Runs in the unnamed code with PBE+D3(BJ) are used to find the uniaxial strain along z at which the pressure of WS2 (P6_3/mmc) comes to 1.03 GPa, to within 0.06 GPa. The choice is restricted to -3, -2.4, -1.8, -1.2 and -0.6 %.

At -0.6 %, the first calculation gives 0.18 GPa. -1.8 % is tried next because the value so far is too low and stretching a crystal lowers the pressure in it. The result is 0.63 GPa.

Drawing a straight line through the last two results puts the target near -2.87 %. At -3 %, the nearest available, the value is 1.15 GPa. With the target between the results at -3 % and -1.8 %, the run at -2.4 % comes next and gives 0.87 GPa. The results for -3 % and -2.4 % lie on either side of 1.03 GPa. These are adjacent settings, so there is nothing left to try, and neither is within the tolerance. Of the two, -3 % comes closer with 1.15 GPa. Interpolating linearly gives about -2.74 % for the target.